The volume per atom of LiBiS2 (P4/mmm) is to be brought to 22.43 Å³, with a tolerance of 0.04 Å³, by varying the biaxial strain in the (001) plane. All values are obtained from PBE calculations in Quantum ESPRESSO. Calculations can be carried out at the following settings only: 0, +0.75, +1.5 and +2.25 %.

A starting value of 21.86 Å³ is obtained at 0 %.

The next setting is fixed by the observation that stretching a crystal usually gives it more volume. As the present value is too low, the run is made at +1.5 %. It gives 22.43 Å³.

The target of 22.43 Å³ is thus met within the tolerance, and the search is complete after two runs.